Among 11 crystals of space group Cmc2_1, we look for a formation energy of -1.930 eV/atom, within 0.100 eV/atom, and run r2SCAN in VASP on one candidate at a time. From earlier calculations, the mean nearest-neighbour distance of each candidate is known:

| candidate | mean nearest-neighbour distance (Å) |
|---|---|
| MgZnCd2O4 | 2.025 |
| Li2SnO3 | 1.937 |
| ZrW2N3 | 2.189 |
| Ti2N2O | 1.851 |
| Ba2YInSe5 | 2.812 |
| ScNbO4 | 1.936 |
| Ag5SbS4 | 2.486 |
| Zr2NiPtSi4 | 2.494 |
| Na2Se3 | 2.661 |
| Mg3Hf2O7 | 2.014 |
| Hf3N2O3 | 2.052 |

Earlier results for crystals of space group Cmc2_1 show that those with a larger mean nearest-neighbour distance mostly have a higher formation energy. This guides the choice of candidates.

Our first calculation, on Ti2N2O, returns -2.071 eV/atom. Since the value lies below the target, we choose a larger mean nearest-neighbour distance and calculate ScNbO4 (1.936 Å), which gives -3.272 eV/atom. With ScNbO4, the value moves away from the target despite the rule of thumb. The mean nearest-neighbour distance is thus not the only factor, and we go on. Since the value lies below the target, we choose a larger mean nearest-neighbour distance and calculate Ag5SbS4 (2.486 Å), which gives -0.186 eV/atom. A linear estimate from the last two results suggests a mean nearest-neighbour distance of about 2.175 Å. Among those left, ZrW2N3 is nearest, at 2.189 Å. Its result is -0.717 eV/atom. Too high. The next candidate, Li2SnO3, has a smaller mean nearest-neighbour distance (1.937 Å) and yields -1.968 eV/atom. This crystal meets -1.930 eV/atom, and the search concludes.